### Finding the biaxial strain in the (010) plane that sets the band gap of Ga2AsP (Cm)

This search looks for the biaxial strain in the (010) plane at which Ga2AsP (Cm) has a band gap of 1.61 eV, within 0.03 eV. Each run uses evGW0@r2SCAN in VASP. Geometries were taken from an r2SCAN relaxation done beforehand. Runs are available only at 0, +1, +2 and +3 %.

The search starts at 0 %. The result is 2.13 eV. The starting setting was the most extreme one available. Its value exceeded the target. Settings on the far side do not exist, so the search moved the other way. With +1 %, the value is 2.00 eV.

The direction was right, and the step was too small. At +3 %, further on, the result is 1.61 eV. No further runs are needed. The tolerance is met.